## A target transverse strain for LaAgO2 (R-3m): search over the strain along [0001] under uniaxial stress

The transverse strain of LaAgO2 (R-3m) is to be brought to −0.69 %, within 0.07 %. The required strain along [0001] under uniaxial stress is found by runs with LDA, done in CP2K. Available settings: -2, -1, +1 and +2 %. No other settings can be run.

The first run is made at −1 %. It gives 0.34 %.

The present value is too high. The side to search is set by a known relation: a crystal that is stretched in one direction usually shrinks across it. Accordingly +2 % is used. It yields −0.67 %. The target of −0.69 % is therefore reached within the tolerance. The search stops here.